# Finding the thickness of a film with (110) faces that gives RbBr (CsCl type) a prescribed electron affinity

The electron affinity of RbBr (CsCl type) is to be brought to 1.410 eV, with a tolerance of 0.005 eV, by varying the thickness of a film with (110) faces. All values are obtained from PBE+D4 calculations in VASP. Before the values were computed, the structures were relaxed with PBEsol. Calculations can be carried out at the following settings only: 8.6, 11.5, 14.4 and 17.3 Å.

A starting value of 1.519 eV is obtained at 8.6 Å.
The value from the first run, made at a limiting setting, is too high. The search is thus confined to one side, and 14.4 Å is tried next, giving 1.428 eV.
The last step went in the right direction but not far enough, so the setting is moved further, to 17.3 Å. This gives 1.413 eV.
The required value, 1.410 eV, is reproduced within the tolerance, and the search is concluded.